GeSn (Imm2): adjusting biaxial strain in the (001) plane to reach a set volume per atom

The volume per atom of GeSn (Imm2) should come to 30.17 Å³, within 0.03 Å³. The biaxial strain in the (001) plane that achieves this is sought with PBE in GPAW. The available settings are -0.5, 0, +0.5 and +1 %, and nothing in between can be run.

Run one: 0 %, giving 29.82 Å³. The value so far is too low. Since stretching a crystal usually gives it more volume, the next setting is +1 %. It gives 30.16 Å³. This lies within the tolerance. Done in two runs.